Task: pick out, from 10 crystals that contain gallium, one with an effective hole mass of 0.526 mₑ (within 0.010 mₑ). The effective hole mass comes from PBEsol runs in VASP, one crystal per run. We start from known values. Earlier calculations give the minimum direct gap listed here for each candidate.

| candidate | structure | minimum direct gap (eV) |
|---|---|---|
| AlGaInP3 | Pmm2 | 1.21 |
| TiZnGaIr | F-43m | 0.59 |
| Al3Ga2As4N | I-4m2 | 0.40 |
| AlGaIn4P6 | Cm | 0.96 |
| MgGaSe2I | P2/m | 0.63 |
| ScAl6GaN8 | C2/m | 2.83 |
| Al3GaSb3P | Cm | 0.37 |
| GaAuS2 | R-3m | 1.33 |
| Sc4Ga3N7 | Cm | 1.48 |
| GaInSe2 | Pmn2_1 | 1.07 |

Earlier work on crystals that contain gallium helps here. In those crystals, the effective hole mass mostly rises as the minimum direct gap rises. So we pick candidates accordingly.

Our first choice is Sc4Ga3N7. The calculation gives 0.451 mₑ. The value falls short. We choose ScAl6GaN8 next, since its minimum direct gap, 2.83 eV, is larger. It gives 0.530 mₑ. This is the crystal we were looking for.